At which biaxial strain in the (001) plane does the strain normal to the plane of Si2GeSnO8 (Cmmm) come to 1.10 %, within 0.10 %? This is answered with calculations using PBE in GPAW. At settings other than -1.6, -0.8, +0.8 and +1.6 %, no runs could be done.

We start at +1.6 %, which gives −0.92 %. Up to this point the value was too low. It is known that a crystal that is stretched in a plane usually gets thinner across it, so the search moved to +0.8 % and obtained −0.47 %.

A linear estimate based on the last two runs points to about −1.99 %. We therefore run at −1.6 %, the closest available setting, and obtain 1.04 %. This is within the tolerance, so the search ended after three runs.